This memo reports a search for the biaxial strain in the (100) plane at which NaNbO3 (P4/mbm) has an in-plane stress of −3.4 GPa, to within 0.4 GPa. All runs use PET-OMAD-S+D3(BJ) in UPET 0.3.1. Only the following settings can be checked: -1, -0.5, +0.5 and +1 %.

First, at +1 %: 3.4 GPa. At this stage the value is too high. Given that more stretching needs more tensile stress, +0.5 % is the setting to try. It returns 1.8 GPa. The next setting comes from a straight line through the last two runs, which hits the target at roughly −1.13 %. Nearest available is −1 %, with −3.7 GPa. Since this is within tolerance, the search ends after three runs.